Our aim is to tune the biaxial strain in the (100) plane until the density of NbW2Si3Ge3 (I4mm) equals 9.51 g/cm³ within 0.02 g/cm³, with every step computed using PBEsol in VASP 6.6.1. For this question we are restricted to runs at -2, -1, 0, +1 and +2 %.

A first calculation at 0 % returns 9.73 g/cm³. The result up to this point is too high. It is known that stretching a crystal usually lowers its density, so the setting has to be shifted accordingly, and with +2 % the calculation gives 9.50 g/cm³. This meets the target of 9.51 g/cm³ within the tolerance, and so the search is finished.